On the thickness of a film with (010) faces required for a given work function of HfMo (Cmmm)

For HfMo (Cmmm), the thickness of a film with (010) faces is sought at which the work function comes to 4.255 eV, within 0.010 eV. Each run is a calculation with rev-vdW-DF2 in CP2K. The geometries were not optimised in this step, having previously been relaxed with PBE. The set of settings at which calculations were possible is limited to 7.4, 9.8, 12.3 and 14.7 Å.

The search begins at 7.4 Å, where the value obtained is 4.446 eV. A value that is too high at an extreme setting leaves only one direction open. Accordingly, 12.3 Å was examined next, and it gave 4.185 eV. The target therefore lies between the results at 7.4 Å and 12.3 Å, and the next calculation is placed at 9.8 Å, between the two. It gives 4.257 eV. The target is thus reached within the tolerance, and the search ends here.